This section determines the share of As replaced by P at which ZnInAsTe (R3m) has a lattice parameter b of 4.230 Å, within 0.006 Å, using PBEsol in the unnamed code. For this search, the permitted settings are 0, 33.3, 66.7 and 100 % and no others.

Starting at 33.3 %, the calculation yields 4.271 Å.
With the value above the target and only one run so far, a second run at 66.7 % is needed. It yields 4.242 Å.
Moving further in the same direction, to 100 %, yields 4.214 Å.
No setting reaches the target. The results for the neighbouring settings 66.7 % and 100 % lie on either side of 4.230 Å, but neither is within the tolerance. Closest is 66.7 %, at 4.242 Å. A straight line between the two results crosses 4.230 Å at about 81 %.